# Screening films that contain phosphorus for a target ionisation energy

Which of 15 films that contain phosphorus has an ionisation energy of 5.14 eV, within 0.03 eV? We calculate the ionisation energy for one candidate at a time with PBEsol in VASP. Earlier calculations give the band gap of each candidate, as listed below.

| candidate | crystal structure | film | band gap (eV) |
|---|---|---|---|
| In2TlP3(11-20) | P3m1 | 6.3 Å | 0.59 |
| Ga5P4N(100) | Imm2 | 7.4 Å | 1.43 |
| Cd2PI(11-20) | R3m | 6.5 Å | 1.61 |
| AlInP2(010) | Pmc2_1 | 6.9 Å | 1.55 |
| Ga5InP6(010) | Cm | 17.5 Å | 0.93 |
| AlP(11-20) | wurtzite | 5.8 Å | 1.23 |
| Al3AsP2(010) | Imm2 | 17.6 Å | 0.87 |
| In3SbAsP(010) | Imm2 | 10.9 Å | 0.49 |
| InP(110) | zinc blende | 16.6 Å | 0.97 |
| InBP2(11-20) | – | 7 Å, P at the surface | 0.54 |
| GaBP2(11-20) | R3m | 7.1 Å | 0.74 |
| GaPN2O(010) | Cm | 17.6 Å | 2.91 |
| AlIn4P5(11-20) | R3m | 6.1 Å | 0.57 |
| Ga3AsP2(11-20) | P3m1 | 3.9 Å | 1.67 |
| InBAsP(100) | Pmn2_1 | 5.5 Å | 0.37 |

For films that contain phosphorus, earlier results indicate that the band gap and the ionisation energy mostly rise together. The search therefore picks candidates by their band gap. The search begins with Ga5P4N(100). Its ionisation energy comes out at 5.51 eV. To bring the result down toward the target, we choose a smaller band gap: InP(110) with 0.97 eV, giving 5.18 eV. Joining the last two results by a straight line gives a band gap of roughly 0.91 eV. We take Ga5InP6(010) (0.93 eV), the nearest candidate left, and obtain 5.29 eV. The value for Ga5InP6(010) departs from the target instead of approaching it, so the band gap alone does not guide the search reliably. Further candidates follow. Since the value is too high, the next choice is GaBP2(11-20), with a smaller band gap of 0.74 eV. The calculation returns 5.39 eV. With GaBP2(11-20), the result moves the wrong way despite the rule of thumb. Other factors besides the band gap matter, and the search goes on. Since the value is too high, the next choice is In3SbAsP(010), with a smaller band gap of 0.49 eV. The calculation returns 4.66 eV. A linear estimate from the last two results points to a band gap near 0.65 eV. The closest remaining candidate is In2TlP3(11-20), at 0.59 eV, and it yields 5.12 eV. This meets the target of 5.14 eV, and the search stops after six runs.